# Adjusting pressure to reach a target density in GeTe (R3m)

The aim is to find the pressure at which the density of GeTe (R3m) reaches 6.01 g/cm³, within 0.03 g/cm³, using optB88-vdW calculations in VASP 6.6.1. The available settings are 0, 1, 2 and 4 GPa, and runs at settings in between are not possible.

The first run, at 0 GPa, gives 5.84 g/cm³. So far the result is too low. It is known that pressure raises the density. Following this, the search moves to 2 GPa and obtains 6.15 g/cm³. Following a linear estimate from the last two results, the target lies near 1.1 GPa, so the next run is at 1 GPa. It gives 6.01 g/cm³. With this result inside the tolerance, no further runs are needed.